**Among germanium-doped crystals: which crystal has the substitution energy we need**

Here we search 14 germanium-doped crystals for a substitution energy of 1.441 eV. The tolerance is 0.200 eV. We calculate one candidate after the other with PET-OMat-S in UPET.

Here is the distance to the site's neighbours of each candidate, as found in earlier calculations.

```
candidate   crystal structure                                                                defect  mean distance to neighbours (Å)
CsAlO2               I4_1/amd     Ge-doped, −1% biaxial strain in the (001) plane, cell of 32 atoms                            1.773
CoCuSi4                  R-3m  Ge-doped, +4.5% biaxial strain in the (0001) plane, cell of 24 atoms                            2.652
Al6AsP5                    Cm                                            Ge-doped, cell of 36 atoms                            2.433
Sc2AlGaO6                  R3                                            Ge-doped, cell of 40 atoms                            1.958
Ta2O5                    C2/c                                            Ge-doped, cell of 28 atoms                            1.948
Al3Ga5N8                 P3m1                                            Ge-doped, cell of 48 atoms                            1.898
Al4C3                    R-3m                                            Ge-doped, cell of 28 atoms                            2.011
AlP                  wurtzite                                            Ge-doped, cell of 36 atoms                            2.423
La2FeCoSi2              P-4m2                                            Ge-doped, cell of 24 atoms                            2.410
Al3GaIn2N6               P3m1                                            Ge-doped, cell of 36 atoms                            1.945
Cu2Sb                  P4/nmm                                            Ge-doped, cell of 24 atoms                            2.684
AlGaInP3                 P3m1                                            Ge-doped, cell of 24 atoms                            2.375
Au5Sn                     R32                                            Ge-doped, cell of 24 atoms                            2.957
AlGa2In2P5              I-4m2                                            Ge-doped, cell of 50 atoms                            2.569
```

To choose, we use what earlier results show for germanium-doped crystals. Those with a larger distance to the site's neighbours mostly have a lower substitution energy. We begin with Ge-doped Al6AsP5 and get 2.169 eV. Too high. The next candidate should have a larger distance to the site's neighbours. We choose Ge-doped AlGa2In2P5, whose distance to the site's neighbours is 2.569 Å, and get 1.387 eV. So the search ends here, after two runs. This is the crystal we wanted.